### A search for a given Debye temperature among crystals that contain sulfur

We search 11 crystals that contain sulfur for a Debye temperature of 418 K, within 5 K, using SevenNet-0 calculations in SevenNet 0.13.0, one candidate after another.

Before starting, look at the mean nearest-neighbour distance of the candidates, which earlier calculations provide:

```
candidate,mean nearest-neighbour distance (Å)
LuHS (P4/nmm),2.434
TiSnS4 (Imma),2.473
Ge2SeS (R-3m),2.769
Sn4Se3S5 (Cm),2.643
ScTlS2 (P6_3/mmc),2.761
NaNiCuS2 (P3m1),2.400
FeSO4F (C2/c),1.621
AlGaW2S8 (Cm),2.326
Al2TeSeS (Cc),2.382
InTlS2 (P6_3/mmc),2.814
SnPb2SeS2 (Cm),2.908
```

To pick the next candidate, we use a trend seen in earlier results for crystals that contain sulfur: a larger mean nearest-neighbour distance mostly comes with a lower Debye temperature. We start with NaNiCuS2. Its Debye temperature comes out as 257 K. Since the result is too low, we pick a crystal with a smaller mean nearest-neighbour distance, namely FeSO4F (1.621 Å), and get 419 K. The search among the candidates therefore ends with this crystal, whose result lies within the tolerance.